### Crystals of three elements with a desired Debye temperature

Among 13 crystals of three elements, we seek one with a Debye temperature of 203 K ± 10 K, computing candidates in turn with PET-OMat-S using UPET. Previously calculated mean nearest-neighbour distances of the candidates are given below.

| candidate | mean nearest-neighbour distance (Å) |
|---|---|
| TaRuN (P4/nmm) | 2.1488 |
| NiPtRu2 (P-6m2) | 2.5938 |
| Fe2CoNi (Cmcm) | 2.4275 |
| Al6AsP5 (P3m1) | 2.3948 |
| Al5As4P (R3m) | 2.4501 |
| SrNbO3 (cubic perovskite) | 2.2140 |
| Cd3TeS2 (P3m1) | 2.6140 |
| CoNiPt2 (Pmmm) | 2.6476 |
| AlIn2Sb3 (I-4m2) | 2.7916 |
| CuAuSn8 (C222) | 2.8150 |
| Pd2RuBi3 (R-3c) | 2.7934 |
| Ta3Nb5N8 (P3m1) | 2.2365 |
| Ti2NbPt (Heusler) | 2.7558 |

For crystals of three elements, earlier results link a larger mean nearest-neighbour distance mostly to a lower Debye temperature. This guides the selection. Fe2CoNi is tried first, with a Debye temperature of 400 K. The value is too high. Ti2NbPt, with a larger mean nearest-neighbour distance (2.7558 Å), gives 333 K. To lower the result, the next candidate has a larger mean nearest-neighbour distance: Pd2RuBi3 at 2.7934 Å, yielding 196 K. This crystal is the one sought, and the search ends.